I search for the share of Nb replaced by Ti that gives ZrNb3B8 (P6/mmm) a formation energy of -0.8015 eV/atom (tolerance 0.0100 eV/atom), calculating with PBE in VASP. I can only run the calculations at 0, 33.3, 66.7 and 100 %.

At 33.3 % the first run gives -0.8836 eV/atom.

That is too low, and one run does not tell me which way to move, so I try 100 % next. It gives -1.0197 eV/atom.

That went the wrong way, so I try 0 %, on the other side. It gives -0.8021 eV/atom.

The result matches the target of -0.8015 eV/atom closely enough, so I end the search.